**Finding the strain along [100] under uniaxial stress at which AlGa2BAs4 (Pm) reaches a given volume per atom**

For AlGa2BAs4 (Pm), a volume per atom of 20.32 Å³ is wanted, with a tolerance of 0.01 Å³. The strain along [100] under uniaxial stress is changed from run to run, and the volume per atom is calculated each time with GFN1-xTB in tblite 0.8.0. For this question, the settings at which runs can be carried out are -1.5, -0.75, 0, +0.75 and +1.5 %, and no others.

The first run is made at +1.5 %, and a value of 20.42 Å³ is obtained.

A value that is too high has been obtained. As stretching a crystal usually gives it more volume, the next run is made at +0.75 %. This run yields 20.37 Å³.

The next setting is found with a straight line through the last two runs, which meets the target at about 0.00 %. At 0 %, the nearest setting available, a value of 20.32 Å³ is obtained.

This is within the tolerance, so the search is complete.